Calculations with RPBE in the unnamed plane-wave code were used to establish at which volume per atom the pressure of Y (fcc) comes to 1.8 GPa, with a tolerance of 0.4 GPa. No settings other than 29.865, 32.58, 33.241, 33.938, 35.294 and 38.01 Å³ are accessible in the calculations.

The first run, at 29.865 Å³, gave 5.6 GPa. Because a smaller volume means a higher pressure, a result that is too high indicates on which side the next setting lies. 32.58 Å³ was therefore run, giving 1.6 GPa. The required value of 1.8 GPa is reproduced within the tolerance. No further settings were tried.